## Search for a target mean nearest-neighbour distance in a set of crystals that contain oxygen

This brief records a search among 13 crystals that contain oxygen for a mean nearest-neighbour distance of 2.014 Å (tolerance 0.010 Å). Each candidate is calculated in turn with UPET at the PET-OMat-S level.

Known values of mean atomic mass for the candidates are listed in the following table.

<table>
<tr><th>candidate</th><th>structure</th><th>mean atomic mass (u)</th></tr>
<tr><td>AlGa3O6</td><td>Cm</td><td>33.21</td></tr>
<tr><td>BaTiO3</td><td>Amm2</td><td>46.64</td></tr>
<tr><td>MgHgO2</td><td>P3m1</td><td>64.22</td></tr>
<tr><td>HfSnO4</td><td>P2_1/m</td><td>60.20</td></tr>
<tr><td>HfSnO4</td><td>I4_1md</td><td>60.20</td></tr>
<tr><td>La3YSc4O12</td><td>Im-3m</td><td>43.87</td></tr>
<tr><td>KMnCO3F</td><td>P-6m2</td><td>24.72</td></tr>
<tr><td>Gd2O3</td><td>R-3c</td><td>72.50</td></tr>
<tr><td>LiTaO3</td><td>cubic perovskite</td><td>47.18</td></tr>
<tr><td>Li16Sb2N8O</td><td>R-3</td><td>17.87</td></tr>
<tr><td>SrCrO3</td><td>cubic perovskite</td><td>37.52</td></tr>
<tr><td>Li2TaAsO6</td><td>R-3</td><td>36.57</td></tr>
<tr><td>MnCdO3</td><td>I4/mcm</td><td>43.07</td></tr>
</table>

In earlier results for crystals that contain oxygen, the mean atomic mass and the mean nearest-neighbour distance mostly rise together, so that a higher mean atomic mass tends to accompany a larger mean nearest-neighbour distance. This informs the choice of candidate.

The first result, for HfSnO4 (I4_1md), is 2.092 Å.

The value lies above the target. Moving to a lower mean atomic mass, the next choice is LiTaO3 (mean atomic mass: 47.18 u), with the result 2.144 Å.

LiTaO3 does not follow the expected trend: its result lies further from the target. This shows that mean atomic mass is not all that counts. The search continues. Since the value exceeds the target, the next candidate has a lower mean atomic mass. This is AlGa3O6 (33.21 u), which yields 1.878 Å.

A linear estimate places the target at a mean atomic mass of about 40.35 u. The closest remaining choice, MnCdO3 with 43.07 u, returns 2.023 Å.

This is the crystal that was sought, and the search ends here.